Among 10 crystals of space group Cm, one with a maximum zone-centre phonon frequency without LO shift of 853 cm⁻¹, within 30 cm⁻¹, is sought. Candidates are calculated one at a time with PBEsol in VASP.

The table lists the mean nearest-neighbour distance of each candidate from earlier calculations.

```
candidate     mean nearest-neighbour distance (Å)
MgZn2CdS4                                   2.364
ScInO3                                      2.056
In2SiGeO7                                   1.764
Al2SiGeO7                                   1.705
MgIn2Sb                                     2.952
AlIn5As6                                    2.561
Ga2Se2S                                     2.348
Si2GeSn3N8                                  1.916
Mg3CdTe4                                    2.790
Ca2Si2As3Br3                                2.549
```

In earlier results for crystals of space group Cm, mean nearest-neighbour distance and maximum zone-centre phonon frequency without LO shift mostly move in opposite directions, a larger mean nearest-neighbour distance coming with lower values of maximum zone-centre phonon frequency without LO shift. The next candidate is chosen accordingly. For ScInO3, the first candidate, the maximum zone-centre phonon frequency without LO shift is 646 cm⁻¹. The value is too low, so In2SiGeO7 is tried next for its smaller mean nearest-neighbour distance of 1.764 Å. It gives 1060 cm⁻¹. Linear estimate from the last two results: a mean nearest-neighbour distance of about 1.910 Å. Next is Si2GeSn3N8, nearest at 1.916 Å, giving 860 cm⁻¹. This is the crystal that was looked for, and the search ends.